Using VASP 6.6.1 at the PBE level, we searched for the strain along [001] under uniaxial stress giving Ca4ZnO5 (I4/mmm) a uniaxial stress of 2.511 GPa, within 0.500 GPa. Only -3, -1.5, +1.5 and +3 % can be used as settings for the runs.

The first run, at −1.5 %, gives −2.838 GPa. So far the result is too low, and more stretching needs more tensile stress. That points to +3 %, which gives 4.308 GPa.

From the last two runs, a linear estimate gives roughly +1.9 %. The run at +1.5 %, the closest available, yields 2.364 GPa. Close enough to 2.511 GPa, so the search is complete.